The task is to find the biaxial strain in the (111) plane that brings the density of AlSb (zinc blende) to 3.97 g/cm³, within 0.01 g/cm³. Each run is a PBE calculation in CP2K. Only the settings 0, +1.5, +3 and +4.5 % are open to us.

First run: at 0 %, the result is 4.06 g/cm³.

At this point the value is too high. A known fact helps here: stretching a crystal usually lowers its density. It points the search toward +1.5 %. The value for +1.5 % is 3.97 g/cm³. This falls within the tolerance. No further runs are needed.